Target: a volume per atom of 10.49 Å³ for Li2TiSiO5 (P4/nmm), within 0.01 Å³. Variable: biaxial strain in the (001) plane. Method: PET-OMat-S in UPET. Runs can be made only at -0.75, 0, +0.75 and +1.5 %. Settings in between cannot be run.

A first calculation at 0 % yields 10.44 Å³.

Because stretching a crystal usually gives it more volume and the current value is too low, the next setting to try is +0.75 %. This yields 10.49 Å³.

This lies within the tolerance. The search ends.